At which uniaxial strain along y does the volume per atom of RbSrBr3 (cubic perovskite) reach 42.72 Å³, within 0.06 Å³? You answer this with r2SCAN calculations in the unnamed plane-wave code. Only the settings -0.41, 0, +1.18 and +1.92 % are available for runs.

The search begins at 0 %, which gives 42.05 Å³. The current value is too low. From physics we know that stretching a crystal usually gives it more volume, so +1.18 % is the sensible next choice. It yields 42.54 Å³. A straight line through the last two runs reaches the target at about +1.61 %. The nearest available setting is +1.92 %, which gives 42.86 Å³. None of the available settings works. The results for +1.18 % and +1.92 % enclose the target of 42.72 Å³, and both lie outside the tolerance. Of the two, +1.92 % comes closest with 42.86 Å³. A linear estimate places the target at about +1.60 %.

All runs from the steps above appear in the next table, in the order in which they were made.

| strain (%) | volume per atom (Å³) |
|---|---|
| 0 | 42.05 |
| 1.18 | 42.54 |
| 1.92 | 42.86 |